Sought: the thickness of a film with (110) faces at which AlAs (zinc blende) has an ionisation energy of 5.623 eV, within 0.003 eV. Calculated with r2SCAN in VASP. Runs are possible only at the following settings: 4, 8, 12 and 16.1 Å.

The first run, at 16.1 Å, gives 5.614 eV. Run one, at the limit of the range, gave too low a value, which leaves the settings on one side. Of these, 8 Å is next and yields 5.662 eV. Between 8 Å and 16.1 Å the target is crossed. The run at 12 Å gives 5.621 eV. The result is within the tolerance, and the search stops.